### Screening crystals that contain titanium by shear modulus

Which of 12 crystals that contain titanium has a shear modulus of 75 GPa, within 2 GPa? The shear modulus is calculated with PET-OMAD-S in UPET 0.3.1, one candidate at a time. Known values of the formation energy, from earlier calculations:

| candidate | structure | formation energy (eV/atom) |
|---|---|---|
| HfTiSiGe | Pmm2 | -0.5336 |
| Hf2TiWSi8 | C222 | -0.5489 |
| ZrTi2TaSi4Ge4 | C222 | -0.5496 |
| TiGeSnC | P3m1 | 0.4483 |
| TiVGe2 | Pmm2 | -0.3577 |
| TiTa4Ru5 | P4/mmm | -0.3976 |
| TiN | zinc blende | -1.5834 |
| Ti2TaAl5 | P4/mmm | -0.3411 |
| Ti4Al3Cu | I4/mmm | -0.3139 |
| TiNbMo2 | Cmmm | -0.0743 |
| Hf2Ti2CN3 | R3m | -1.7108 |
| Ti2NbN2 | R3m | -1.5332 |

Among crystals that contain titanium, a higher formation energy has mostly gone with a lower shear modulus in earlier results. The choice follows this trend. For TiNbMo2, the first candidate, the shear modulus comes out as 48 GPa. That is too low, so the next candidate has a lower formation energy: ZrTi2TaSi4Ge4, at -0.5496 eV/atom. It gives 98 GPa. Linear estimate: a formation energy of about -0.3310 eV/atom. Nearest remaining candidate: Ti2TaAl5, at -0.3411 eV/atom. Result: 74 GPa. This crystal meets the target of 75 GPa, and the search ends after three runs.